Among 9 crystals of space group R3m, which reaches a maximum zone-centre phonon frequency without LO shift of 611 cm⁻¹ to within 20 cm⁻¹? UPET 0.3.1 calculations with PET-OMAD-S, one candidate at a time, will tell.

Earlier calculations give the following bulk moduli for the candidates.

| candidate | bulk modulus (GPa) |
|---|---|
| Y2Sc2GaN5 | 185 |
| Cd5Te2Se2S | 47 |
| In2SbAs | 45 |
| Sn4Se3S5 | 38 |
| Mg4TeSeS2 | 47 |
| YSc3In3N7 | 181 |
| Ta2Nb2C3 | 248 |
| In3BP4 | 73 |
| Si2Ge2Sn | 65 |

The bulk modulus serves as a guide here, since earlier results for crystals of space group R3m show that a higher bulk modulus mostly comes with a higher maximum zone-centre phonon frequency without LO shift.

The first candidate is Ta2Nb2C3, with a maximum zone-centre phonon frequency without LO shift of 693 cm⁻¹. The value exceeds the target, so the next candidate has a lower bulk modulus. Y2Sc2GaN5, at 185 GPa, gives 629 cm⁻¹. This is the crystal that was looked for. Total: two runs.